Finding the pressure that gives SiGe (Pmma) a set maximum zone-centre phonon frequency without LO shift

We sought the pressure at which the maximum zone-centre phonon frequency without LO shift of SiGe (Pmma) reached 491.29 cm⁻¹ to within 2.00 cm⁻¹, using PBEsol calculations in GPAW. Only the settings 0, 1.5, 3 and 6 GPa were accessible to the calculations.

The search began at 6 GPa, with a result of 519.16 cm⁻¹. Because the first run, at an extreme setting, already gave a value that was too high, the search could only move in one direction. 3 GPa came next and gave 500.42 cm⁻¹.

A straight line through the last two runs reached the target at about 1.5 GPa. The nearest available setting was 1.5 GPa, which gave 490.26 cm⁻¹. It was within the tolerance, so the search stopped there.

The table below lists all runs described above, in the order in which they were made.

```
pressure (GPa),"max. phonon at Γ, no LO shift (cm⁻¹)"
6,519.16
3,500.42
1.5,490.26
```